This search targets an in-plane stress of 2.79 GPa, within 0.30 GPa, for CdS (P3m1), varying the biaxial strain in the (0001) plane. All runs use PBEsol in VASP. Runs can be performed at -3, -1.5, +1.5 and +3 %, and at no other setting.

A first calculation at -3 % gives -3.02 GPa.
It is known that more stretching needs more tensile stress. As the value was too low, the search moved to +1.5 %, and the result was 1.47 GPa.
From a straight line through the two latest runs, the target lies at about +2.8 %. The nearest setting available is +3 %. It gives 2.88 GPa.
The deviation from the target is within the tolerance. The search therefore ends.